**Search among crystals that contain cobalt for a crystal with a set volume per atom**

The question addressed is which of 12 crystals that contain cobalt has a volume per atom of 12.83 Å³, within 0.10 Å³. The volume per atom is calculated one candidate at a time with r2SCAN in VASP 6.6.1. The following table gives the mean atomic mass, already known, for each candidate.

<table>
<tr><th>candidate</th><th>mean atomic mass (u)</th></tr>
<tr><td>LaGa5Co (P4/mmm)</td><td>78.07</td></tr>
<tr><td>Co2Ni3Si10 (Immm)</td><td>38.32</td></tr>
<tr><td>NbCo2Ir (Heusler)</td><td>100.75</td></tr>
<tr><td>Al3CoNi (Imm2)</td><td>39.71</td></tr>
<tr><td>Al2CoO4 (spinel)</td><td>25.27</td></tr>
<tr><td>ZrCo6Ge6 (P6/mmm)</td><td>67.74</td></tr>
<tr><td>Co3Rh (Cu3Au type)</td><td>69.93</td></tr>
<tr><td>Co2Cu2Ag (R-3m)</td><td>70.57</td></tr>
<tr><td>HfCoNiSi2 (C2/m)</td><td>70.46</td></tr>
<tr><td>TiNbAl2Co2Pt2 (Pmmm)</td><td>87.85</td></tr>
<tr><td>TaNb2CoRu8 (Cm)</td><td>102.85</td></tr>
<tr><td>Co3Ni (Cu3Au type)</td><td>58.87</td></tr>
</table>

The selection is guided by a trend seen in earlier results for crystals that contain cobalt: where the mean atomic mass is higher, the volume per atom is mostly larger as well.

1. A first calculation was made for NbCo2Ir, giving 13.66 Å³.
2. Since the result was too high, TiNbAl2Co2Pt2 was chosen next for its lower mean atomic mass of 87.85 u. A value of 14.01 Å³ was obtained.
3. Contrary to the rule of thumb, TiNbAl2Co2Pt2 gave a value further from the target, which shows that the mean atomic mass does not decide the matter alone. The search was then continued. Since the result was too high, LaGa5Co was chosen next for its lower mean atomic mass of 78.07 u. A value of 18.48 Å³ was obtained.
4. With LaGa5Co, the result moved in the wrong direction, contrary to the rule of thumb. The mean atomic mass alone is evidently not decisive, and the search was carried on. Since the result was too high, Al2CoO4 was chosen next for its lower mean atomic mass of 25.27 u. A value of 9.45 Å³ was obtained.
5. A linear estimate from the last two results places the target near a mean atomic mass of 45.03 u. The closest remaining candidate is Al3CoNi, at 39.71 u, for which 12.88 Å³ was obtained.

The target of 12.83 Å³ is met by this crystal, so the search is ended here.